The task is to find, among 15 crystals of space group R-3m, one whose volume per atom equals 24.38 Å³ within 0.80 Å³. Each candidate is calculated in turn with VASP at the LDA level.

For each candidate, the mean atomic mass is available in advance, as shown below.

| candidate | mean atomic mass (u) |
|---|---|
| Li2Zn4PdPt | 72.1 |
| Mg2CuAg3 | 72.6 |
| Si3Ge | 39.2 |
| HfWC2 | 96.6 |
| Nb3Br8 | 83.5 |
| NaLuS2 | 65.5 |
| SrHfP2 | 82.0 |
| NaTlSe2 | 96.3 |
| MgZrBi2 | 133.4 |
| Y3AlN4 | 43.7 |
| GaSb | 95.7 |
| PbBi | 208.1 |
| SiPb3S8 | 75.5 |
| TiMo | 71.9 |
| KYTe2 | 95.8 |

Earlier results for crystals of space group R-3m show that a higher mean atomic mass mostly goes with a larger volume per atom. This is used to guide the choice of candidates.

The first crystal calculated is NaLuS2, with a volume per atom of 20.30 Å³.

Too low a value calls for a higher mean atomic mass, and Nb3Br8, with 83.5 u, is calculated next, yielding 24.20 Å³.

The crystal looked for is thus identified, its result matching the target of 24.38 Å³.